## Search over strain along [0001] under uniaxial stress for a chosen minimum optical phonon frequency of CrSi2 (P6_422)

Target: a minimum optical phonon frequency of 199.33 cm⁻¹ for CrSi2 (P6_422), within 0.60 cm⁻¹. Setting varied: strain along [0001] under uniaxial stress. Each run is calculated with PET-MAD-S 1.6 in UPET. Runs are available only at the following settings: -2.4, -1.2, 0, +1.2 and +2.4 %.

The initial run is made at +2.4 % and gives 211.13 cm⁻¹. With the first run at an end of the range and its value too high, only one direction is left to explore. The workflow continues with 0 %: 206.03 cm⁻¹. Drawing a straight line through the last two results puts the target near -3.2 %. The next run uses -2.4 % and gives 199.67 cm⁻¹. That lies within the tolerance, which ends the search.